The pressure at which the mean nearest-neighbour distance of La2ScAl3O9 (Cmmm) attains 1.9956 Å, within 0.0010 Å, was located by means of PBE calculations in GPAW. Runs are available at 0, 2, 4 and 8 GPa and at no other settings.

We began at 0 GPa, which yielded 2.0196 Å. It is known that pressure usually brings the atoms closer together. With the current value too high, the search moved to 4 GPa, where the result was 2.0073 Å.

The last two results, joined by a straight line, point to about 7.8 GPa. A calculation at the nearest available setting, 8 GPa, gave 1.9959 Å. The result is within the tolerance, and no further runs were needed. In total the search took three runs.